Which of 10 crystals of space group F-43m reaches a density of 5.21 g/cm³, within 0.20 g/cm³? We answer this with MACE-MPA-0 in MACE, calculating one candidate at a time. We already know the mean atomic mass of every candidate, as the following table shows.

| candidate | mean atomic mass (u) |
|---|---|
| GaAlN2 | 31.2 |
| LaCeRu4 | 113.9 |
| BaInCuH6 | 35.7 |
| Ga4CdCuO8 | 41.6 |
| InCo4AuSe8 | 84.2 |
| KBaTiNbO6 | 41.3 |
| Sc2AgSn | 79.1 |
| LiInIr4O8 | 72.8 |
| GaAlP2 | 39.7 |
| GaAlAs2 | 61.6 |

In earlier results, crystals of space group F-43m whose mean atomic mass is higher mostly show a density that is higher. The choice of candidates relies on this.

We start with GaAlN2, whose density comes out as 4.64 g/cm³. That is too low, so the next candidate has a higher mean atomic mass: BaInCuH6, at 35.7 u. It gives 4.55 g/cm³. Against the rule of thumb, BaInCuH6 lands further from the target. The mean atomic mass alone does not decide the outcome. Since the value is too low, we move to a higher mean atomic mass and calculate KBaTiNbO6 (41.3 u), which yields 5.19 g/cm³. That matches the target of 5.21 g/cm³ within the tolerance, and the search ends after three runs.